Exercise: which of 11 crystals of four elements has a minimum direct gap of 3.346 eV, within 0.100 eV? The minimum direct gap is calculated with PBE in SIESTA, one candidate at a time. We already know the mean nearest-neighbour distance of every candidate from earlier calculations. The values are as follows.

| candidate | mean nearest-neighbour distance (Å) |
|---|---|
| BaIn2SbP (P6_3mc) | 2.91 |
| Tl2SnPbI6 (P4/m) | 3.28 |
| Cd2AgBiO4 (Pmc2_1) | 2.20 |
| K3Cr2AgO8 (P-3m1) | 1.94 |
| Rb2BrClO6 (Cm) | 1.91 |
| Mg2Cd2Te3Se (Fmm2) | 2.73 |
| BaHf2PbO6 (Pmm2) | 2.21 |
| BaZr2PbO6 (Pm) | 2.19 |
| K3NaS2O8 (P-3m1) | 1.84 |
| LuYSc2O6 (Pm) | 2.10 |
| K2AuSbCl6 (Fm-3m) | 2.91 |

What do earlier results tell us? For crystals of four elements, the minimum direct gap is mostly smaller when the mean nearest-neighbour distance is larger. We pick candidates with this in mind.

We start with Tl2SnPbI6. The result is 1.091 eV. The result lies below the target. So we turn to Mg2Cd2Te3Se, which has a smaller mean nearest-neighbour distance of 2.73 Å. Its value is 1.385 eV. This is too low. So we pick a crystal with a smaller mean nearest-neighbour distance: LuYSc2O6, with 2.10 Å. It gives 3.288 eV. The search ends here, since this crystal is the one we looked for.